**Screening crystals of space group I-4 for a target formation energy**

Here we search among crystals. There are 11 crystals of space group I-4 to choose from. We want a formation energy of -2.87 eV/atom (within 0.06 eV/atom). Each calculation uses VASP 6.6.1 with PBE and covers one candidate. Earlier calculations give the mean nearest-neighbour distance of each candidate. They are listed below.

| candidate | mean nearest-neighbour distance (Å) |
|---|---|
| HfSnS4 | 2.41 |
| Cu2HgSiS4 | 2.26 |
| YTaSi2O8 | 1.75 |
| VZn2InAs4 | 2.45 |
| Cu2HgSnS4 | 2.37 |
| BaNiSnTe4 | 2.76 |
| GaPSe4 | 2.28 |
| Li2CdSiSe4 | 2.42 |
| Al4GaAs5 | 2.48 |
| Zn4SiGeO8 | 1.79 |
| HfSi5N8 | 1.77 |

We can use a trend seen in crystals of space group I-4. Those with a larger mean nearest-neighbour distance mostly have a higher formation energy.

1. We start with Al4GaAs5. The result is -0.46 eV/atom.
2. Too high, so the next pick has a smaller mean nearest-neighbour distance. That is YTaSi2O8, at 1.75 Å, and it comes out at -2.90 eV/atom.

That is our crystal. In total we made two runs.